I had 11 films with (110) faces that contain chlorine and wanted one with an ionisation energy of 6.1 eV, give or take 0.1 eV. Using r2SCAN in the unnamed plane-wave code, I calculated the ionisation energy for one candidate after another. I started from earlier calculations, which provide the mean nearest-neighbour distance of every candidate, as listed below.

```
candidate      crystal structure                     film  mean nearest-neighbour distance (Å)
CuCl(110)            zinc blende                   11.2 Å                                2.244
KCl(110)               rock salt                   20.3 Å                                3.106
LiCl(110)              rock salt                    8.9 Å                                2.445
ThCl4(110)              I4_1/amd                   11.9 Å                                2.694
K3Ag2Cl5(110)                  –  11 Å, Ag at the surface                                2.846
Cs4TlCl5(110)                 I4                   15.1 Å                                3.291
K3Na2Cl5(110)                  –  11 Å, Na at the surface                                2.940
Rb2K3Cl5(110)                  –  11 Å, Rb at the surface                                3.142
BaSrBiCl(110)             P4/mmm                    9.9 Å                                3.279
Li2ClF(110)               P4/mmm                   21.2 Å                                2.110
AgCl(110)              rock salt                    3.9 Å                                2.583
```

Earlier results for films with (110) faces that contain chlorine show that those with a larger mean nearest-neighbour distance mostly have a lower ionisation energy, and I used this to guide my choice.

The first candidate is Rb2K3Cl5(110), and its ionisation energy comes out as 5.8 eV. The result is below the target, so I picked KCl(110), whose mean nearest-neighbour distance is smaller at 3.106 Å. It gives 6.1 eV. This is the crystal I was looking for, and the search ends after two runs.